### Strain along [010] under uniaxial stress as a control on the minimum direct gap of BaTiO3 (Amm2)

This exercise finds the strain along [010] under uniaxial stress giving BaTiO3 (Amm2) a minimum direct gap of 2.514 eV, within 0.020 eV. All runs are PBEsol calculations in SIESTA. The calculations can be set up for the following settings and no others: 0, +1, +2 and +3 %.

Starting at +3 % gives 2.760 eV. The first result, taken at an end of the range, was too high. This leaves only one direction open. Running with +2 % gives 2.652 eV.

A straight line through the last two runs reaches the target at about +0.7 %. The nearest available setting is +1 %, which gives 2.516 eV. The run at +1 % gives 2.516 eV and meets the target. In total the search needed three runs.

The table below lists all runs described above, in the order in which they were made.

| strain (%) | minimum direct gap (eV) |
|---|---|
| 3 | 2.760 |
| 2 | 2.652 |
| 1 | 2.516 |